Finding the biaxial strain in its plane that gives Sb2TeSe2 (single layer) a chosen film height

Using CP2K with PBE, we search for the biaxial strain in its plane at which Sb2TeSe2 (single layer) reaches a film height of 7.414 Å, within 0.020 Å. Calculations are available only at the following settings: -3, -1.5, 0, +1.5 and +3 %.

The search begins at -1.5 %, where the result is 7.306 Å. Too low, then. One result alone does not show the direction, so the next run is at -3 %. The result is 7.410 Å. This is within the tolerance of the target, so the search ends here.